To find where the density of YB2 (P6/mmm) equals 5.092 g/cm³ within 0.010 g/cm³, we vary the biaxial strain in the (10-10) plane and calculate each setting with PBEsol in GPAW 26.7.0. We compute this quantity only at -1.5, -0.75, 0, +0.75 and +1.5 %.

At +0.75 %, the calculation yields 5.122 g/cm³. So far the value is too high. The known trend that stretching a crystal usually lowers its density points toward +1.5 %, and the run there produces 5.059 g/cm³. The search ends without a match. Setting +0.75 % gives the closest result, 5.122 g/cm³, while the target of 5.092 g/cm³ falls between the values for +0.75 % and +1.5 %. Interpolating linearly, we estimate that the target corresponds to about +1.11 %.